LaYAl2O6 (I-42m) and biaxial strain in the (001) plane: a step-by-step search for a wanted minimum direct gap

The task is to find the biaxial strain in the (001) plane at which LaYAl2O6 (I-42m) has a minimum direct gap of 3.503 eV, give or take 0.020 eV. We use optB86b-vdW in VASP 6.6.1 and try one setting after another. The structures used here were not relaxed with the same method but had been relaxed beforehand with PBE. Only -3, -2, -1 and 0 % are available as settings for the runs, and any answer must be chosen from among them.

A first run at 0 % gives us 3.695 eV. Since the first run sat at the edge of the available settings and its value was too high, all remaining candidates lie on one side. Of these, −2 % comes next, and it gives 3.496 eV. The result lies within the tolerance, which means the search is finished. Reaching 3.503 eV took two runs. Interpolating between the calculated points, we estimate that the value would be exactly 3.503 eV at roughly −1.93 %.